## Matching a target band gap of HfCdB2O6 (R-3) through adjustment of the pressure

Calculations with PBEsol in GPAW 26.7.0 are used to find the pressure at which the band gap of HfCdB2O6 (R-3) matches 4.02 eV, with a tolerance of 0.01 eV. Runs were possible at 0, 1.5, 3, 4.5 and 6 GPa only, and the discussion below is confined to these settings.

Beginning at 4.5 GPa, the first run returns 4.09 eV.

The value lies above the target. To establish the direction of the dependence, the calculation is repeated at 3 GPa, where the result is 4.02 eV. With this result, the target of 4.02 eV is met within the tolerance, and the search concludes after two runs.